Finding the pressure that gives BaF2 (fluorite) a chosen density

The task was to set the pressure so that BaF2 (fluorite) had a density of 5.766 g/cm³, within 0.030 g/cm³. Calculations with PBEsol+D3(BJ) in VASP answered it. The answer had to come from runs at 0, 2.5, 5, 7.5 and 10 GPa. Those were the only settings allowed.

First we tried 0 GPa. That gave 5.157 g/cm³. We had a value that was too low. The physics was clear: pressure raises the density. So 2.5 GPa came next. Its result was 5.338 g/cm³. From the last two runs, a straight line gave about 8.4 GPa. We took 7.5 GPa, the closest available. It gave 5.647 g/cm³. The linear estimate from the last two runs was about 9.4 GPa. The nearest setting we could use was 10 GPa. There the value was 5.782 g/cm³. That met the tolerance. The search was over after four runs.